This section determines the pressure at which the density of BaCaW2O8 (I-4) reaches 7.4 g/cm³, within 0.1 g/cm³. The question is answered by calculations with PBEsol in the unnamed plane-wave code. The set of permitted settings comprises 0, 5, 10 and 15 GPa and nothing beyond these.

The first run, at 0 GPa, gives 6.4 g/cm³.

It is known that pressure raises the density. As the value at this stage is too low, the search proceeds to 5 GPa, which gives 6.8 g/cm³.

The direction of the last step was correct, but its size was insufficient, so a run at 15 GPa, beyond the previous setting, follows. It gives 7.4 g/cm³.

This agrees with the target within the tolerance, so no further calculation is required.